Among 14 crystals that contain chlorine, I searched for one whose minimum direct gap equals 3.91 eV to within 0.20 eV, using PBE+D3 calculations in GPAW, one candidate at a time. I took the geometries from a prior relaxation with PBEsol.

I used the already known mean atomic masses of the candidates, collected in the following table.

| candidate | structure | mean atomic mass (u) |
|---|---|---|
| Na5Br2Cl3 | C2/m | 38.1 |
| ZnCl2 | I-42d | 45.4 |
| Ca3AsCl3 | Pm-3m | 43.1 |
| Cs2Sn2Br3Cl3 | P4mm | 84.9 |
| Ca3PCl3 | Pm-3m | 36.8 |
| Mg4PNCl2 | I-4m2 | 26.6 |
| Mg3H2Cl4 | I4/mmm | 24.1 |
| Cd2H2BrClO2 | P3m1 | 46.8 |
| KZn2BCl2O3 | R32 | 33.3 |
| BiCl3 | ReO3 type | 78.8 |
| LiCl | rock salt | 21.2 |
| Ca2SbCl | P3m1 | 59.3 |
| BaSnNCl | R3m | 76.4 |
| Mg4SbNCl2 | I-4m2 | 38.0 |

For crystals that contain chlorine, earlier calculations show that the minimum direct gap mostly falls as the mean atomic mass rises: a higher mean atomic mass usually comes with a smaller minimum direct gap. This guided my choice.

1. The first candidate is LiCl, whose minimum direct gap comes out as 6.50 eV.
2. Because this is too high, I picked Cd2H2BrClO2 next, with a higher mean atomic mass (46.8 u). The calculation yields 1.75 eV.
3. The last two results, joined by a straight line, point to a mean atomic mass of about 35.2 u. Among those left, Ca3PCl3 is closest, at 36.8 u. It yields 1.77 eV.
4. Since the result falls short of the target, the next candidate has a lower mean atomic mass. I took Mg3H2Cl4 (24.1 u) and obtained 3.82 eV.

The search therefore ends here, with this crystal as the one sought.